Using UPET 0.3.1 with PET-MAD-S 1.6+D3(BJ), we search for the biaxial strain in the (0001) plane that brings the volume per atom of In4Te2SeS (P3m1) to 31.78 Å³ within 0.06 Å³. The accessible settings are restricted to -1.5, -0.75, 0, +0.75 and +1.5 %.

At 0 %, the result is 31.45 Å³.

The current value is too low, and stretching a crystal usually gives it more volume. The search therefore moves to +0.75 %, with 31.74 Å³. This meets the target of 31.78 Å³ within tolerance, ending the search after two runs.